### Films that contain phosphorus: screening by electron affinity

This entry searches 10 films that contain phosphorus for an electron affinity of 3.6 eV within 0.1 eV. Each candidate is calculated in turn with PBE in Quantum ESPRESSO 7.5. The following values of mean nearest-neighbour distance come from earlier calculations on the candidates.

```
candidate           crystal structure                   film  mean nearest-neighbour distance (Å)
AlInP2(11-20)                       –  8 Å, P at the surface                                 2.40
In5As3P2(11-20)                   R3m                  4.3 Å                                 2.56
Al3As2P(010)                     Imm2                 12.0 Å                                 2.41
SrZnPF(100)                    P4/nmm                  6.1 Å                                 2.39
AlP(110)                  zinc blende                  5.8 Å                                 2.35
Al2Ga3As3P2(11-20)                R3m                  4.0 Å                                 2.37
In5As2P3(100)                   I-4m2                  6.4 Å                                 2.60
Ca2PI(11-20)                     R-3m                  4.3 Å                                 2.81
Ba3ZnP2S(110)                  P4/mmm                  6.6 Å                                 2.70
Si15P2N18(0001)                     –  7 Å, P at the surface                                 1.72
```

In earlier results for films that contain phosphorus, those whose mean nearest-neighbour distance is larger mostly have a smaller electron affinity. The selection follows this rule, restricted to films that contain phosphorus.

Starting with Ba3ZnP2S(110), the calculated electron affinity is 2.5 eV.

The result falls short of the target. Next is AlP(110), whose mean nearest-neighbour distance is smaller at 2.35 Å, and it gives 5.2 eV.

The last two results, joined by a straight line, point to a mean nearest-neighbour distance of about 2.56 Å. Of the remaining crystals, In5As3P2(11-20) (2.56 Å) is nearest, with 3.6 eV.

The value lies within the tolerance, so this crystal is the answer to the search.